Picking a crystal with a given Young's modulus from crystals that contain lead

Goal: among 12 crystals that contain lead, find one whose Young's modulus is 33 GPa, allowing 6 GPa either way. We run CHGNet 0.3.0 in the chgnet package for one candidate at a time.

From previous calculations, we already know the volume per atom of every candidate. They are listed below.

```
candidate          structure  volume per atom (Å³)
WSi3Pb3O12                R3                  17.1
LiPb               CsCl type                  22.6
Sr3PbO                 Pm-3m                  28.4
PbTe               rock salt                  35.5
Sr2MnPbO6              P-3m1                  15.3
HfPbO3      cubic perovskite                  14.3
Ba2PbO4               I4/mmm                  18.5
ZrFe2PbO6                 R3                  12.6
TiRu2PbO6                 R3                  12.1
Pb4TeSe3               Pm-3m                  31.3
VPbNO2                P4/mmm                  12.0
Ti3WPb3O12                R3                  18.4
```

Earlier results for crystals that contain lead show that those with a larger volume per atom mostly have a lower Young's modulus. We use that to pick the next candidate. Our first calculation is for Ti3WPb3O12. The result is 20 GPa. The result is below the target, so we move to a smaller volume per atom and try WSi3Pb3O12, at 17.1 Å³. It gives 22 GPa. Too low, so the next candidate should have a smaller volume per atom. We take Sr2MnPbO6 (15.3 Å³) and get 36 GPa. So this crystal matches within the tolerance, and the search stops here.